At which thickness of a hydrogen-capped film with (110) faces does the minimum direct gap of SiGe (zinc blende) come to 1.41 eV, within 0.04 eV? Calculations with HSE06@PBE in GPAW are used to answer this. The calculations use geometries relaxed earlier with PBEsol. The available settings are limited to 5.9, 9.8, 13.8 and 17.7 Å.

The initial run is at 13.8 Å. It gives 1.50 eV. The value is too high. A single run gives no direction, so a second run follows at 9.8 Å, giving 1.67 eV. Reversing direction, the next run is at 17.7 Å and yields 1.41 eV. This is within the tolerance, and the search ends here.